Goal: a static permittivity of 16.80 for Ba3BPO3 (P6_3/mmc), within 0.10, by adjusting the biaxial strain in the (0001) plane. Calculations: PBEsol, VASP. I have -1, 0, +1 and +2 % to choose from when setting up runs, and nothing in between.

The first run, at +2 %, gives 17.90.
The next run uses 0 % and gives 16.14. I chose it because the first run, made at the extreme setting, gave a result that was too high, so only settings on one side were left.
A straight line through the last two runs reaches the target at about +0.8 %. The nearest setting available is +1 %, which gives 16.83.
This meets the target of 16.80 within the tolerance, and I stopped after three runs.